At which pressure does the volume per atom of Na4PNF2 (P3m1) come to 13.645 Å³, within 0.200 Å³? To answer this, SevenNet-l3i5 calculations are run in SevenNet 0.13.0 at several settings. Only the settings 0, 3, 6 and 9 GPa can be computed.

The first run, at 0 GPa, gives 16.434 Å³. Because pressure lowers the volume per atom, and the value so far is too high, the workflow moves to 6 GPa. This run gives 14.215 Å³. The last step helped without going far enough, so the search goes on to 9 GPa. There the result is 13.265 Å³. The search ends without a setting inside the tolerance. Between 6 GPa and 9 GPa, two adjacent settings, the result passes through 13.645 Å³, yet neither run is close enough. The nearer one is 9 GPa, giving 13.265 Å³, and a linear estimate puts the target at roughly 7.8 GPa.